For ZnF2 (rutile), we look for the uniaxial strain along z that gives a volume per atom of 12.42 Å³ within 0.02 Å³. Each run is a calculation with PBE in the unnamed plane-wave code. The setup permits calculations at 0, +0.6, +1.2, +1.8, +2.4 and +3 %, and no other values can be chosen.

A first calculation is made at 0 %. The result is 12.20 Å³.

It is known that stretching a crystal usually gives it more volume. With the present value too low, the search therefore continues with +1.2 %, and the result is 12.34 Å³.

According to a straight line through the last two points, the target lies at roughly +1.89 %. At +1.8 %, the nearest available setting, the value is 12.42 Å³.

With this value the target of 12.42 Å³ is met within the tolerance, and the search is finished.